We determine the pressure at which the change in volume per atom of Cu7Ag (P-6m2) reaches −6.592 % within 0.300 %, using PET-OMat-S calculations in UPET. Calculations are available only at the following settings: 3, 6, 9 and 12 GPa.

At 12 GPa, the initial calculation yields −8.191 %. With the first result, obtained at the end of the range, lying below the target, the remaining candidates all lie on one side. 6 GPa follows and yields −4.618 %. Taking the last two results as linear gives about 9.3 GPa for the target. The nearest available setting is 9 GPa, with −6.505 %. Result: 9 GPa, giving −6.505 % (target −6.592 %). Total: three runs.

The complete run sequence, in order of execution, is given below.

```
pressure (GPa)  change in volume (%)
12                            −8.191
6                             −4.618
9                             −6.505
```